Finding the biaxial strain in the (11-20) plane at which MnNiO3 (R-3) has the desired mean nearest-neighbour distance

For MnNiO3 (R-3), the biaxial strain in the (11-20) plane is sought at which the mean nearest-neighbour distance equals 1.862 Å to within 0.001 Å. The calculations use PBEsol in VASP. Runs can be carried out at the following settings only: -2.4, -1.6, -0.8 and 0 %.

The first run, at 0 %, gives 1.876 Å.

As stretching a crystal usually moves its atoms apart, and the present result is too high, the setting -0.8 % lies on the appropriate side. Its run gives 1.870 Å.

From a straight line through the last two points, about -1.87 % is expected to meet the target. The nearest setting is -1.6 %, and it gives 1.864 Å.

Going further in the same direction, to -2.4 %, gives 1.858 Å.

Result: no setting found. The target (1.862 Å) lies between the values from -2.4 % and -1.6 %, two neighbouring settings, and both miss the tolerance. The closest value is 1.864 Å, from -1.6 %. A linear estimate between them gives about -1.87 %.

A summary of the runs, in the sequence in which they were made, is given below.

```
strain (%),mean nearest-neighbour distance (Å)
0,1.876
-0.8,1.870
-1.6,1.864
-2.4,1.858
```